Finding the biaxial strain in its plane that gives GeS (single layer) a wanted band gap

The task in this entry is to find the biaxial strain in its plane at which the band gap of GeS (single layer) comes to 1.95 eV, with a tolerance of 0.02 eV. I use r2SCAN in GPAW 26.7.0. The available settings are limited to -2.4, -1.2, 0, +1.2 and +2.4 %. No other settings can be run.

Beginning with 0 %, I get 2.01 eV. The value is above the target. A single run does not tell me the direction, so I try +2.4 % next and get 2.15 eV. Drawing a straight line through the two latest results, I expect the target at roughly -1.0 %. The nearest setting I can use is -1.2 %. It gives 1.91 eV. The target of 1.95 eV lies between the results for -1.2 % and 0 %, which are neighbouring settings, but neither result is within the tolerance. The closest is -1.2 %, with 1.91 eV. A straight line between the two results reaches the target at about -0.7 %.